Task: find, among 10 crystals of space group Cmcm, a crystal whose shear modulus is 35.7 GPa (tolerance 2.0 GPa). Method: PET-OMAD-S, program: UPET, one candidate per run.

The following table lists the volume per atom of each candidate, known from earlier calculations.

| candidate | volume per atom (Å³) |
|---|---|
| VInO4 | 13.618 |
| ZrTiSi | 17.367 |
| BaSn | 38.184 |
| InBr | 30.355 |
| YVAl6 | 16.669 |
| CaGa | 25.013 |
| SrSn | 33.533 |
| CaSn | 29.296 |
| CaGe | 23.983 |
| CsAg2I3 | 38.840 |

Among crystals of space group Cmcm, a larger volume per atom has mostly gone with a lower shear modulus in earlier results. The search uses this as a guide.

1. CsAg2I3 is calculated first and gives 5.2 GPa.
2. Since the value is below the target, we move to a smaller volume per atom and take CaGa, whose volume per atom is 25.013 Å³. The result is 25.3 GPa.
3. The linear estimate from the last two results is a volume per atom of about 17.859 Å³. The closest remaining candidate is ZrTiSi, at 17.367 Å³, which gives 67.8 GPa.
4. Fitting a straight line to the last two results gives a volume per atom of roughly 23.142 Å³. Of those left, CaGe (23.983 Å³) is nearest, and its value is 34.9 GPa.

The result is within the tolerance, so this is the crystal that was looked for.